Find the strain along [001] under uniaxial stress for which the volume per atom of Al2InSb3 (Cm) is 32.0 Å³, to within 0.1 Å³. The volume per atom comes from r2SCAN calculations in the unnamed plane-wave code. The available settings are 0, +1.5, +3 and +4.5 %. There are no runs at any other setting.

First run, at 0 %: 31.2 Å³. Current value: too low. The physics says that stretching a crystal usually gives it more volume, so the next setting is +1.5 %, and it yields 31.5 Å³. On a straight line through the last two results, the target sits at about +4.0 %. At +4.5 %, the nearest setting, we get 32.0 Å³. This lies within the tolerance of the target, and the search is done.

The table lists every run described above, in the order in which they were made.

| strain (%) | volume per atom (Å³) |
|---|---|
| 0 | 31.2 |
| 1.5 | 31.5 |
| 4.5 | 32.0 |